Determination of the biaxial strain in the (0001) plane that sets the density of Si3GeSnC3 (P3m1)

The aim is to find the biaxial strain in the (0001) plane at which Si3GeSnC3 (P3m1) has a density of 4.779 g/cm³, within 0.020 g/cm³. The density is calculated with PBEsol in VASP. The available settings are restricted to -1.5, 0, +1.5 and +3 %.

Starting point: +1.5 %, with a result of 4.559 g/cm³. So far the result is too low. It is known that stretching a crystal usually lowers its density. The next setting is therefore 0 %, and it yields 4.657 g/cm³. By a linear estimate through the last two points, the target lies at about −1.9 %. The next run uses −1.5 % and yields 4.768 g/cm³. This is within the tolerance of the target, and the search stops after three runs.